Here is how I found the pressure at which YbWSnO6 (P4mm) has a density of 8.10 g/cm³, to within 0.02 g/cm³. All runs were done with r2SCAN in the unnamed code. Runs are possible only at 0, 3, 6 and 9 GPa, so that is the set of settings to choose from.

To begin with I tried 0 GPa, which gave 7.87 g/cm³. The value so far was too low, and since pressure raises the density, the next setting had to lie on the side that corrects this. I chose 6 GPa, which gave 8.10 g/cm³. Since this lies within the tolerance, the search was complete after two runs.